# Selection by density among crystals that contain nitrogen

optB88-vdW calculations in VASP are used to identify, among 11 crystals that contain nitrogen, a crystal whose density equals 5.63 g/cm³ within 0.40 g/cm³. One candidate is calculated at a time.

The mean atomic mass of each candidate, known beforehand, is listed below.

\begin{tabular}{lrr}
\hline
candidate & structure & mean atomic mass (u) \\
\hline
Al2B2PN3 & P-6m2 & 18.6 \\
InBN2 & P-4m2 & 38.4 \\
HfN & rock salt & 96.2 \\
Ti2CN & P4/mmm & 30.4 \\
ZrN & rock salt & 52.6 \\
TiN & rock salt & 30.9 \\
AlIn2BN4 & Cm & 40.4 \\
In4PN3 & P-43m & 66.5 \\
GaB5Sb3N3 & P-6m2 & 44.3 \\
WMoN2 & P6\_3/mmc & 77.0 \\
AlBPN & Pmm2 & 20.7 \\
\hline
\end{tabular}

In previous results for crystals that contain nitrogen, the mean atomic mass and the density tend to rise together, so a higher mean atomic mass is taken to indicate a higher density when candidates are selected. The search begins with AlBPN, for which a density of 3.03 g/cm³ is calculated. A higher mean atomic mass is sought next because the value is too low, and AlIn2BN4, with a mean atomic mass of 40.4 u, gives 5.72 g/cm³. This crystal is therefore the one sought, and the search was ended after two runs.